Tuning the volume per atom of TiAl3 (I4/mmm) by strain along [001] under uniaxial stress

We want the strain along [001] under uniaxial stress at which TiAl3 (I4/mmm) has a volume per atom of 15.487 Å³, to within 0.010 Å³. To find it we run PBEsol in the unnamed plane-wave code at several settings. Only -0.8, 0, +0.8 and +1.6 % are available as settings for a run.

Starting point: 0 %, which gives 15.565 Å³.

The current result is too high. It helps to recall that stretching a crystal usually gives it more volume. Following that, we moved to -0.8 %, with a result of 15.481 Å³.

This is close enough to the target of 15.487 Å³, and the search stops after two runs.